The exercise asked at which biaxial strain in the (001) plane the band gap of Si3C5 (P-43m) reached 1.115 eV, within 0.010 eV. Calculations with PBE in GPAW 26.7.0 were used to answer it. Runs could be carried out only at -2.25, -1.5, -0.75 and 0 %, so the search was restricted to these settings.

A first run was made at 0 %. It gave 1.365 eV. With the first run at the end of the available range and its result too high, every remaining candidate lay on one side. We took −1.5 % next and obtained 1.198 eV.

Drawing a straight line through the last two results, we estimated the target at about −2.25 %. We ran at −2.25 %, the nearest available setting, and obtained 1.112 eV. This was within the tolerance of the target, and the search ended after three runs.